Using GPAW 26.7.0 with PBEsol, we looked for the pressure at which ZrSi2GeO8 (C2/m) attains a lattice parameter a of 8.7305 Å, accepting results within 0.0050 Å. Runs are available at 0, 2, 4, 6 and 8 GPa and at no other settings.

A first run at 4 GPa returns 8.7542 Å.

The value so far is too high. Since pressure usually shortens the lattice parameters, the next run moved to 6 GPa, which gave 8.7283 Å.

This is within the tolerance of the target value, so the search ends here after two runs.

For exactly 8.7305 Å, interpolating between the runs gives a setting of about 5.83 GPa.